The question here is which biaxial strain in the (111) plane brings the volume per atom of AlCo (P2_13) to 11.7 Å³ within 0.1 Å³, and we address it with PBEsol in VASP 6.6.1. Because the runs could be performed only at 0, +1.2, +2.4 and +3.6 %, the search for the wanted value is restricted to these settings.

We begin at +3.6 %, which yields 12.2 Å³. The value so far was too high. Because stretching a crystal usually gives it more volume, the next run used +2.4 %, which gave 12.1 Å³. Since the last change was in the right direction but too small, we go further to +1.2 % and obtain 11.9 Å³. The straight line through the two latest points crosses the target at about 0.0 %, and the nearest available setting, 0 %, yields 11.7 Å³. The result falls within the tolerance, which ends the search after four runs.